## Searching among crystals of space group P3m1 for a given longitudinal speed of sound

Which of 11 crystals of space group P3m1 has a longitudinal speed of sound of 4.53 km/s, within 0.10 km/s? We calculate the longitudinal speed of sound for one candidate at a time, using SevenNet-0 in SevenNet. Before we begin, it helps to see what is known. Earlier calculations give the following volumes per atom for the candidates.

| candidate | volume per atom (Å³) |
|---|---|
| YBiO3 | 14.86 |
| Zn3HgSe2S2 | 23.60 |
| Mn3TeS2 | 25.28 |
| Mg7HgTe2S6 | 26.17 |
| MnFe2Ni | 10.71 |
| VW7N8 | 10.17 |
| Zn5PbSe6 | 25.70 |
| Ni2RhMo | 13.18 |
| HgCdSe2 | 30.46 |
| Al3NiCu | 14.38 |
| Al4SbAs2P | 24.26 |

A trend from earlier results guides the choice. Among crystals of space group P3m1, those whose volume per atom is larger mostly have a longitudinal speed of sound that is lower.

We start the search with MnFe2Ni and obtain 6.72 km/s.

We are above the target, so the next crystal should have a larger volume per atom. Zn3HgSe2S2 fits, with 23.60 Å³, and gives 3.89 km/s.

The value is below the target. We therefore choose YBiO3, which has a smaller volume per atom of 14.86 Å³, and obtain 4.46 km/s.

That value is near enough to the target, and we stop here with this crystal.